In this exercise we look among 10 crystals of space group I-4 for one with a shear modulus of 43 GPa, within 2 GPa. The shear modulus is calculated for one candidate at a time with SevenNet-0 in SevenNet. The table below lists the volume per atom of every candidate, taken from earlier calculations.

```
candidate,volume per atom (Å³)
LiPbBO4,12.26
MgGa2Te4,33.19
ZrHfGe2O8,10.68
Cu2SnPbTe4,33.49
BaSrCuWO6,13.58
Zn4SiGeO8,12.23
AlIn4Sb5,35.26
MgCdSi2As4,24.58
YTaGe2O8,10.94
Al5As4P,22.94
```

Since earlier results for crystals of space group I-4 show that those with a larger volume per atom mostly have a lower shear modulus, we let the volume per atom guide our choice.

The calculation for Al5As4P, our first candidate, yields 37 GPa. That falls short of the target, so we move to BaSrCuWO6, which has a smaller volume per atom of 13.58 Å³. The calculation gives 42 GPa. This is the crystal we wanted, found after two runs.